Finding a wanted density among crystals that contain silicon

Here we go through 10 crystals that contain silicon, calculating the density of one at a time with optB88-vdW in SIESTA, until one reaches 4.4 g/cm³ within 0.3 g/cm³. The known mean atomic mass of each candidate is given in the following table.

| candidate | structure | mean atomic mass (u) |
|---|---|---|
| Si5Ge7 | C2 | 54.1 |
| LaSiO | R-3m | 61.0 |
| CoNiSi2 | Pmn2_1 | 43.4 |
| NiRu3Si3Ge | Pm | 64.8 |
| BePt2Si | Heusler | 106.8 |
| TiMoSi4 | F222 | 42.7 |
| NbVSi2 | Pmmm | 50.0 |
| LaAlAu3Si | P2/m | 130.8 |
| SiC | zinc blende | 20.0 |
| TiTa2Si4Ge2 | C222 | 74.2 |

In earlier results for crystals that contain silicon, a higher mean atomic mass usually came with a higher density. The search makes use of this.

We start with TiTa2Si4Ge2, which gives 8.0 g/cm³. Since the value is too high, we move to TiMoSi4, which has a lower mean atomic mass (42.7 u). The result is 5.0 g/cm³. This is too high, so we go to a crystal with a lower mean atomic mass: SiC, whose mean atomic mass is 20.0 u. It gives 3.1 g/cm³. We did not find the crystal we were looking for. The results and the guiding rule narrow the mean atomic mass down to the range from 20.0 u to 42.7 u, yet no untried candidate on our list sits inside it. Of everything computed, TiMoSi4's value of 5.0 g/cm³ came closest.